The target is a maximum zone-centre phonon frequency without LO shift of 893 cm⁻¹, with a tolerance of 10 cm⁻¹, among 12 crystals that contain antimony. Each candidate is calculated in turn with r2SCAN in the unnamed code. Listed below is the mean nearest-neighbour distance of the candidates, as found in earlier calculations.

```
candidate,structure,mean nearest-neighbour distance (Å)
NbSbO4,P2_1/c,1.92
Al4SbAs2P,P3m1,2.46
Ga5SbAs4,Imm2,2.47
In4SbAs2P,R3m,2.64
KCdSb,P4/nmm,3.18
ThSbTe,P4/nmm,3.24
ScIrSb,P-62m,2.74
InAgAuSb,P3m1,2.81
GaSb,R-3m,2.57
Sr2Ti2Sb2OF2,I4/mmm,2.42
Ga2In4Sb3As3,P3m1,2.64
InAuPdSb,P3m1,2.76
```

Within crystals that contain antimony, earlier results point to a lower maximum zone-centre phonon frequency without LO shift for those with a larger mean nearest-neighbour distance, in most cases. This serves as a guide in the search.

First in line is Ga2In4Sb3As3, with a maximum zone-centre phonon frequency without LO shift of 224 cm⁻¹. With the result too low, NbSbO4 follows, having a smaller mean nearest-neighbour distance of 1.92 Å. It gives 893 cm⁻¹. This is the crystal that was looked for, so the search ends here.